We want to find the pressure at which AlCuF4 (P-43m) has a lattice parameter a of 4.2207 Å, to within 0.0060 Å, using PBEsol calculations in Quantum ESPRESSO. Calculations are available only at the following settings: 0, 2, 4 and 6 GPa.

Starting at 0 GPa, the result is 4.3365 Å.

With the result too high, we can rely on a simple physical fact: pressure usually shortens the lattice parameters. The setting that this suggests next is 2 GPa, and it gives 4.2948 Å.

A linear estimate from the last two points puts the target near 5.6 GPa, so we run at 6 GPa, the closest setting, and obtain 4.2205 Å.

That is close enough to the target of 4.2207 Å, and the search stops.